We determine, with SevenNet-0 calculations in SevenNet 0.13.0, the biaxial strain in the (111) plane that brings the volume per atom of Si3N4 (I-43d) to 9.63 Å³ within 0.01 Å³. Calculations are available only at -1.5, -1, -0.5 and 0 %.

A first calculation at 0 % gives 9.73 Å³. Given that stretching a crystal usually gives it more volume and that the present value is too high, the next run uses −1 %. Its result is 9.59 Å³. From a linear estimate through the last two points, the target lies at about −0.71 %. The run at the nearest available setting, −0.5 %, gives 9.66 Å³. The search ends without a match. Settings −1 % and −0.5 % are neighbours and bracket 9.63 Å³, yet both results fall outside the tolerance. The nearest result is 9.66 Å³, from −0.5 %, and a straight line between the two gives the target at roughly −0.71 %.

Each run described above appears in the table below, in the order in which it was made.

```
strain (%)  volume per atom (Å³)
0                           9.73
−1                          9.59
−0.5                        9.66
```